### Formation energy target across crystals of space group I4/m

Search across 9 crystals of space group I4/m. Target formation energy: -3.381 eV/atom ± 0.090 eV/atom. Each candidate is run with PBEsol in VASP 6.6.1. Mean atomic mass is already known for all candidates:

| candidate | mean atomic mass (u) |
|---|---|
| TiRuPb2O6 | 65.9 |
| Ga2Te5 | 111.1 |
| SnPbO3 | 74.8 |
| Ca2ZrHfO6 | 44.6 |
| Sr2MgWSe6 | 85.7 |
| Sr2ZrTiO6 | 41.0 |
| Ca2MnPbO6 | 43.8 |
| Ba5TeSe4 | 113.0 |
| Sr2HfPbO6 | 65.7 |

Earlier results for crystals of space group I4/m show that a higher mean atomic mass mostly comes with a higher formation energy. This guides the choice of candidate. The first crystal calculated is Ca2MnPbO6, with a formation energy of -2.044 eV/atom. The result is above target, so Sr2ZrTiO6, with a lower mean atomic mass of 41.0 u, is next. It gives -3.337 eV/atom. That matches the target of -3.381 eV/atom, so this crystal is the answer. Search closed after two runs.